Calculations with PBEsol in VASP 6.6.1 are used to locate the biaxial strain in the (010) plane at which the mean nearest-neighbour distance of Fe3RuW2 (Ama2) equals 2.436 Å to within 0.001 Å. Runs are available only at -1, -0.5, 0 and +0.5 %.

The search starts at 0 %, where the value is 2.449 Å.

The result so far is too high. Since stretching a crystal usually moves its atoms apart, the next run uses −1 %, which gives 2.436 Å. This is within the tolerance, and the search ends.